Calculations with PBE in GPAW 26.7.0 are used to find at which thickness of a film with (10-10) faces the minimum direct gap of AlAs (wurtzite) equals 2.364 eV, within 0.040 eV. Calculations are available only at 3.5, 7, 10.5 and 14 Å.

A first run at 14 Å yields 1.605 eV. At the first setting, which lies at the edge of the range, the value was too low. The search continues on the only side left, with 10.5 Å, and the result is 1.664 eV. The last step went the right way but not far enough, so the next run is at 7 Å, further on. It gives 1.699 eV. The direction was right, but the step was too short. A run at 3.5 Å, further along, gives 2.381 eV. The target is reached within the tolerance, and the search finishes here.